## Searching crystals of space group R-3m for a target formation energy

The formation energy of 10 crystals of space group R-3m is not yet known. One with -0.6432 eV/atom, within 0.1000 eV/atom, is wanted. They are calculated one at a time with r2SCAN in the unnamed plane-wave code.

For each candidate, the mean nearest-neighbour distance is already known from earlier calculations. The values follow.

\begin{tabular}{lr}
\hline
candidate & mean nearest-neighbour distance (Å) \\
\hline
NaYO2 & 2.345 \\
Ta4W3 & 2.749 \\
AlAu & 2.698 \\
SrNiF6 & 1.884 \\
GaIn3Cd2O8 & 2.097 \\
Cs2NaCoF6 & 2.198 \\
Zr2AlRh4As & 2.635 \\
ZrSn3Se8 & 2.718 \\
K4PBr & 3.228 \\
Sb3Te2 & 2.994 \\
\hline
\end{tabular}

Earlier results for crystals of space group R-3m show that a larger mean nearest-neighbour distance mostly goes with a higher formation energy. This guides the choice among the candidates.

The first calculation, for SrNiF6, gives -2.7451 eV/atom.

That is too low. The next candidate has a larger mean nearest-neighbour distance. It is Zr2AlRh4As, at 2.635 Å, and it gives -0.8496 eV/atom.

Joining the last two results with a straight line gives a target mean nearest-neighbour distance of about 2.717 Å. Next is ZrSn3Se8, the closest left at 2.718 Å. It gives -0.6603 eV/atom.

This crystal matches the target. The search ends after three runs.